At which biaxial strain in its plane does the minimum direct gap of PtS2 (single layer) come to 1.569 eV, within 0.020 eV? Calculations with GFN1-xTB in tblite are used to answer this. Calculations are available only at the following settings: 0, +1, +2 and +4 %.

The search starts at +1 %, with a result of 1.492 eV.

Being too low, and with the direction not yet known from one run, the result calls for a second run at 0 %. This gives 1.564 eV.

The result agrees with the target of 1.569 eV within the tolerance, so no further runs were made.